At what biaxial strain in the (11-20) plane does the band gap of ScZnInO4 (R3m) reach 1.780 eV, within 0.004 eV? Calculations with PBEsol in VASP 6.6.1 were used to find out. Calculations are available only at the following settings: -1.6, -0.8, 0, +0.8 and +1.6 %.

A first calculation at +1.6 % yields 1.648 eV. The first run sat at one end of the available settings and its value came out too low. That leaves only the settings on one side, so the next run uses 0 %, which gives 1.770 eV.

The change went the right way but too little. Pushing on to -0.8 % gives 1.782 eV. This is within the tolerance of the target, so the search stops here after three runs. An interpolation between the runs puts the point where the value equals 1.780 eV at about -0.667 %.